# Lattice parameter b of GeTe (single layer) as a function of share of Te replaced by S

The question is this. At what share of Te replaced by S does the lattice parameter b of GeTe (single layer) reach 6.1312 Å, within 0.0060 Å? We answer it with SevenNet-0 calculations in SevenNet. Only a fixed set of settings is allowed: 0, 16.7, 50, 83.3 and 100 %.

Run one, at 100 %, returns 5.6602 Å.

Starting at an extreme setting gave a value that was too low. Only one direction is now open. The next run uses 50 % and returns 5.9258 Å.

On a straight line through the last two results, the target lies at about 11 %. At 16.7 %, the nearest available setting, we get 6.1184 Å.

Closer, but not there yet. Going further, to 0 %, gives 6.1496 Å.

The target of 6.1312 Å lies between the results for 0 % and 16.7 %. These are neighbouring settings. Neither result is within the tolerance. The closest is 16.7 %, at 6.1184 Å. A straight line between the two reaches the target at about 10 %.